# The strain along [010] under uniaxial stress that gives Zn6TeSe3S2 (Cm) a chosen minimum direct gap

For Zn6TeSe3S2 (Cm), the aim is to locate the strain along [010] under uniaxial stress at which the minimum direct gap equals 1.060 eV within 0.010 eV. The runs below were done with PBEsol in VASP. For this question the available runs cover -3.6, -2.4, -1.2 and 0 % only.

At −3.6 %, the starting point, the calculation yields 0.802 eV.

The opening run sat at the end of the available range and fell short of the target. Only one direction is left to try, so −2.4 % follows, with a result of 0.903 eV.

By a linear estimate from the last two runs, the target should lie near −0.5 %. Using the closest available setting, 0 %, gives 1.063 eV.

The result lies within the allowed deviation from the target, so the search ends after three runs.

All runs from the steps above are collected in the table below, kept in the order in which they were done.

| strain (%) | minimum direct gap (eV) |
|---|---|
| −3.6 | 0.802 |
| −2.4 | 0.903 |
| 0 | 1.063 |